### Finding the strain along [010] under uniaxial stress that gives HfTiMo2 (P2/m) the uniaxial stress we want

Which strain along [010] under uniaxial stress gives HfTiMo2 (P2/m) a uniaxial stress of 2.4 GPa, to within 0.2 GPa? We find out by calculating with PBEsol in VASP 6.6.1. The runs are limited to -1.6, -0.8, +0.8 and +1.6 %, and nothing in between.

Running first at -0.8 %, we get -1.3 GPa. Right now we are too low. Here the physics helps: more stretching needs more tensile stress. That points us to +0.8 %, which gives 1.3 GPa. If we draw a straight line through the last two points, it reaches the target near +1.48 %. We run the closest available setting, +1.6 %, and get 2.4 GPa. That falls inside the tolerance around the target, and we are done after three runs.